We look for the biaxial strain in the (0001) plane that gives ScVTe2Se2 (P-6m2) a volume per atom of 22.655 Å³, to within 0.060 Å³. Each run is a PBE+D3(BJ) calculation in VASP. Each run must use one of the listed settings. These are -1, 0, +1 and +2 %.

Run one is at 0 %. It yields 23.068 Å³. We know that stretching a crystal usually gives it more volume. The current value is too high. This points to −1 % as the next setting. The result is 22.681 Å³. It meets the tolerance. In total the search took two runs.